The question is at which strain along [0001] under uniaxial stress the volume per atom of Sc2AlN3 (P-3m1) reaches 10.588 Å³, within 0.009 Å³. We answer it with SevenNet-0 calculations in SevenNet. The settings we can actually compute are -1.2, 0, +1.2 and +2.4 %, and no others.

The first run, at +1.2 %, gives 10.525 Å³. So far the result is too low. The physics helps here: stretching a crystal usually gives it more volume. Following that, we run +2.4 % and obtain 10.589 Å³. That lands within the tolerance around the target 10.588 Å³, and we stop. Between the runs, a setting of about +2.38 % would hit 10.588 Å³ exactly.